The question is at which pressure the volume per atom of ZnS (R3m) reaches 18.55 Å³, within 0.07 Å³. I approached it with PBEsol calculations in the unnamed plane-wave code. No settings other than 0, 0.7, 1.5, 3 and 7.5 GPa can be used for the runs.

At 0 GPa, the calculation gives 19.22 Å³.

Because pressure lowers the volume per atom, and the current value is too high, the appropriate next step is 1.5 GPa. The run there gives 18.87 Å³.

Drawing a straight line through the two most recent points puts the target near 2.87 GPa, so the next run is at 3 GPa, the closest setting available, and it yields 18.55 Å³.

The result is within the tolerance, which ends the search after three runs.